This section follows a search among 14 crystals that contain tin for a formation energy of -1.874 eV/atom, within 0.100 eV/atom, in which the candidates are calculated one at a time with MACE-MPA-0 in MACE 0.3.16. For each of the candidates, the volume per atom has been determined in previous calculations. The values are as follows.

\begin{tabular}{lr}
\hline
candidate & volume per atom (Å³) \\
\hline
NiCu5Sn2 (Pmm2) & 14.1 \\
BaCaSn2O6 (Pm) & 14.2 \\
Ni4CuAg7Sn4 (Pm) & 16.9 \\
KLaSnBiO6 (F-43m) & 15.1 \\
PtSi5SnC5 (P3m1) & 12.6 \\
GaCuSiSnO6 (R3) & 10.6 \\
Si5Ge6Sn (Cm) & 22.8 \\
IrSn2 (fluorite) & 21.8 \\
SiGe4Sn (P2\_1) & 24.6 \\
BaSc2SnO6 (R32) & 14.0 \\
Si4GeSn3 (Cm) & 25.9 \\
Si3SnO8 (Cmmm) & 9.1 \\
Ba4TiNbSn2O12 (I4/mmm) & 14.3 \\
Sc2CdSnO6 (P-6m2) & 13.6 \\
\hline
\end{tabular}

Among crystals that contain tin, a larger volume per atom has mostly gone together with a higher formation energy in earlier results. The search makes use of this tendency. Taking Ni4CuAg7Sn4 as the first candidate, we obtain a formation energy of 0.024 eV/atom. As the last result is too high, we move to Si3SnO8, whose volume per atom is smaller at 9.1 Å³, and obtain -2.431 eV/atom. Joining the last two results by a straight line suggests a volume per atom of about 10.9 Å³ for the target. Among the crystals not yet calculated, GaCuSiSnO6, with 10.6 Å³, lies nearest, and its result is -1.809 eV/atom. With this value inside the tolerance, the crystal in question has been found.